## A target minimum direct gap among crystals of space group R-3 that contain fluorine

We have 12 crystals of space group R-3 that contain fluorine. We want one whose minimum direct gap is 7.606 eV, give or take 0.100 eV. Candidates are calculated one by one with HSE06@PBE in GPAW 26.7.0. The structures were relaxed beforehand with PBE. The known values of mean atomic mass for the candidates are as follows.

```json
[
  {"candidate": "RbBiF6", "mean atomic mass (u)": 51.1},
  {"candidate": "RbAsF6", "mean atomic mass (u)": 34.3},
  {"candidate": "BaPtF6", "mean atomic mass (u)": 55.8},
  {"candidate": "LiAsF6", "mean atomic mass (u)": 24.5},
  {"candidate": "CsBiF6", "mean atomic mass (u)": 57.0},
  {"candidate": "LiPF6", "mean atomic mass (u)": 19.0},
  {"candidate": "BaSnF6", "mean atomic mass (u)": 46.3},
  {"candidate": "CdSnF6", "mean atomic mass (u)": 43.1},
  {"candidate": "CaSnF6", "mean atomic mass (u)": 34.1},
  {"candidate": "CsSbF6", "mean atomic mass (u)": 46.1},
  {"candidate": "AlGaF6", "mean atomic mass (u)": 26.3},
  {"candidate": "NaAsF6", "mean atomic mass (u)": 26.5}
]
```

We use a rule from earlier results for crystals of space group R-3 that contain fluorine. A higher mean atomic mass usually comes with a smaller minimum direct gap. This guides the choice.

AlGaF6 comes first. Its minimum direct gap is 8.090 eV.

Too high. The next candidate should have a higher mean atomic mass. We take CaSnF6 (34.1 u), which gives 7.728 eV.

Drawing a straight line through the last two results suggests a mean atomic mass of about 36.7 u. Next is RbAsF6, which comes nearest with 34.3 u. It returns 7.664 eV.

The search ends here. This crystal is the one.